Using SevenNet-l3i5 in SevenNet, we calculate the Young's modulus of 13 crystals of space group Cm that contain phosphorus, one at a time, until we find one at 96 GPa within 6 GPa. From earlier calculations, we already know the mean nearest-neighbour distance of each candidate. The table below lists these values.

```
candidate      mean nearest-neighbour distance (Å)
GaIn5As5P                                     2.59
GaIn5SbAs4P                                   2.61
TaNbV2P4                                      2.45
B6PN5                                         1.59
Ga5AsP4                                       2.39
AlB5P6                                        1.99
GaInBiP                                       2.55
Ga6PN5                                        2.00
Al2GaAsP2                                     2.39
Al6PN5                                        1.94
TaWMoAsP2                                     2.49
AlGa2In2As2P3                                 2.45
GaIn2As2P                                     2.49
```

We can use what earlier results tell us about crystals of space group Cm that contain phosphorus. In these, the ones with a larger mean nearest-neighbour distance mostly have a lower Young's modulus, and this steers the search. Our first calculation is for Ga6PN5, with a result of 173 GPa. The value lies above the target, so we turn to Al2GaAsP2, whose mean nearest-neighbour distance of 2.39 Å is larger. It comes out at 96 GPa. That does it: Al2GaAsP2 gives 96 GPa, close enough to 96 GPa, and we needed two runs.